### Choosing the share of Pd replaced by Rh for a wanted linear thermal expansion coefficient at 300 K of Pd (fcc)

Question: at which share of Pd replaced by Rh does the linear thermal expansion coefficient at 300 K of Pd (fcc) reach 10.8 ×10⁻⁶/K, within 0.1 ×10⁻⁶/K? Calculations with PET-OMAD-S in UPET answer it. Settings are limited to 0, 25, 50, 75 and 100 %.

At 0 %, the first run gives 13.0 ×10⁻⁶/K. Because the first run already sits at the end of the available range and its result is too high, the search continues on the one remaining side with 25 %, which yields 10.8 ×10⁻⁶/K. That is close enough to the target of 10.8 ×10⁻⁶/K, and the search stops after two runs.